Which of 10 crystals that contain niobium has a Young's modulus of 248 GPa, within 7 GPa? The Young's modulus is calculated for one candidate at a time with PET-OMat-S in UPET.

The table lists the mean nearest-neighbour distance of each candidate as obtained in earlier calculations.

| candidate | mean nearest-neighbour distance (Å) |
|---|---|
| Hf3NbSi8 (C222) | 2.60 |
| Hf3NbC4 (Pm-3m) | 2.30 |
| ZrTa2Nb2N5 (R3m) | 2.21 |
| Nb5C2N3 (R-3m) | 2.21 |
| NbPdW2Si5 (Cm) | 2.61 |
| TaNb3P3N (Pm) | 2.42 |
| NbP (NiAs type) | 2.55 |
| Hf2Nb2AlN5 (I4/mmm) | 2.14 |
| Nb2CoCuSn2 (P3m1) | 2.63 |
| Zr2Hf2NbVN6 (P3m1) | 2.21 |

Earlier results for crystals that contain niobium show that those with a larger mean nearest-neighbour distance mostly have a lower Young's modulus, which guides the choice of candidates.

1. The first candidate, Nb2CoCuSn2, gives a Young's modulus of 141 GPa.
2. To raise the result, TaNb3P3N, with a smaller mean nearest-neighbour distance of 2.42 Å, is calculated next: 295 GPa.
3. To lower the result, NbP, with a larger mean nearest-neighbour distance of 2.55 Å, is calculated next: 259 GPa.
4. The last two results, joined by a straight line, point to a mean nearest-neighbour distance near 2.59 Å. Among those left, Hf3NbSi8 at 2.60 Å is closest, and it gives 243 GPa.

This crystal is therefore the one sought, and the search ends.